**Which of the crystals that contain gallium has the wanted maximum zone-centre phonon frequency without LO shift**

We're looking among 13 crystals that contain gallium for one with a maximum zone-centre phonon frequency without LO shift of 598.65 cm⁻¹, give or take 30.00 cm⁻¹. Each candidate is calculated with r2SCAN in the unnamed code, one after the other.

We can start from what earlier calculations tell us, namely the volume per atom of each candidate:

| candidate | volume per atom (Å³) |
|---|---|
| GaAlAs2 (Pmn2_1) | 22.82 |
| Sc3GaInN5 (Imm2) | 11.27 |
| GaAuPdSb (P3m1) | 19.83 |
| AlGa3Sb2As2 (Cmm2) | 25.82 |
| NaGa2AgTe4 (I-4) | 32.42 |
| Al3Ga2InP6 (Pm) | 21.25 |
| Ga2MoO6 (P4_2/mnm) | 10.32 |
| GaIn3P4 (R3m) | 24.38 |
| MgAlGaSe4 (I-4) | 25.62 |
| Al5GaN6 (P3m1) | 10.57 |
| GaIn3SbP3 (R3m) | 26.43 |
| Ga3InAs4 (P-43m) | 24.13 |
| GaCuSe2 (I-42d) | 21.81 |

The choice is guided by earlier results for crystals that contain gallium, in which a larger volume per atom mostly came with a lower maximum zone-centre phonon frequency without LO shift. So we try Al5GaN6 first, and the maximum zone-centre phonon frequency without LO shift is 878.28 cm⁻¹. We're over the target, so the next candidate should have a larger volume per atom. GaAuPdSb has 19.83 Å³, and it comes out at 181.44 cm⁻¹. The value is below the target, so we move to Sc3GaInN5, with its smaller volume per atom of 11.27 Å³. It gives 661.07 cm⁻¹. So where does that leave us? Going by the results so far and the rule we used to steer the search, the crystal we want should have a volume per atom somewhere between 11.27 Å³ and 19.83 Å³. None of the candidates we haven't tried yet falls in that window. The closest we got was Sc3GaInN5, at 661.07 cm⁻¹, so after three runs this is where the search ends without a match.